Finding a target maximum zone-centre phonon frequency without LO shift among crystals that contain tin

Using PET-OMat-S in UPET, I calculate the maximum zone-centre phonon frequency without LO shift of 11 crystals that contain tin one by one until one comes to 677.26 cm⁻¹, within 20.00 cm⁻¹. Here is the mean nearest-neighbour distance of each candidate, as known from previous calculations.

| candidate | mean nearest-neighbour distance (Å) |
|---|---|
| InAu4Sn2Sb (I4/mmm) | 2.873 |
| Na2BeSnS4 (I-4) | 2.332 |
| Cd4SnTeSe4 (R3m) | 2.908 |
| CuSn4 (Ccce) | 2.794 |
| SiSn11 (Cm) | 2.796 |
| La2MgAu2Sn (P3m1) | 2.941 |
| Cu4AgPdSn2 (R3m) | 2.704 |
| Sn6SbAs3 (R-3m) | 2.958 |
| Ni2CuAg3Sn2 (Amm2) | 2.741 |
| Si2SnC (Fmm2) | 1.998 |
| Hg2Sn2TeSe3 (Pmmm) | 2.945 |

To pick candidates, I rely on what earlier results show for crystals that contain tin: those with a larger mean nearest-neighbour distance mostly have a lower maximum zone-centre phonon frequency without LO shift.

For Sn6SbAs3, the first candidate, I get a maximum zone-centre phonon frequency without LO shift of 118.31 cm⁻¹. This is too low, so I take a crystal with a smaller mean nearest-neighbour distance next: Si2SnC, whose mean nearest-neighbour distance is 1.998 Å. It gives 678.21 cm⁻¹. This is the crystal I was after, which ends the search.